**Tuning of the mean nearest-neighbour distance of ThGeSe (I4/mmm) by strain along [100] under uniaxial stress**

The strain along [100] under uniaxial stress at which the mean nearest-neighbour distance of ThGeSe (I4/mmm) reaches 2.9913 Å within 0.0020 Å is sought. It is determined by r2SCAN calculations with the unnamed code. Results can be obtained at -2.4, -1.2, 0, +1.2 and +2.4 % and at no intermediate or additional settings.

A first run is made at 0 %, giving 2.9816 Å. It is known that stretching a crystal usually moves its atoms apart. With the current value too low, +1.2 % was therefore chosen next, and 2.9925 Å was obtained. This is within the tolerance, and the search ends. Interpolation between the runs places exactly 2.9913 Å at about +1.07 %.